At what strain along [0001] under uniaxial stress does the minimum direct gap of CdSiCS (P3m1) reach 1.06 eV, within 0.02 eV? We answer this with PBEsol calculations in GPAW 26.7.0. Only -1.5, -1, -0.5 and 0 % can be used as settings for the runs.

Starting at 0 %, we obtain 0.82 eV.

The opening run used the end setting and fell short. Only one side of the range is left to try, so the next run uses -0.5 %, giving 0.94 eV.

Drawing a straight line through the last two results suggests about -1.00 %. The nearest setting we can use is -1 %, giving 1.05 eV.

This is close enough to 1.06 eV, and the search ends after three runs.

For reference, the table below gives every run in the order it was made.

\begin{tabular}{lr}
\hline
strain (\%) & minimum direct gap (eV) \\
\hline
0 & 0.82 \\
-0.5 & 0.94 \\
-1 & 1.05 \\
\hline
\end{tabular}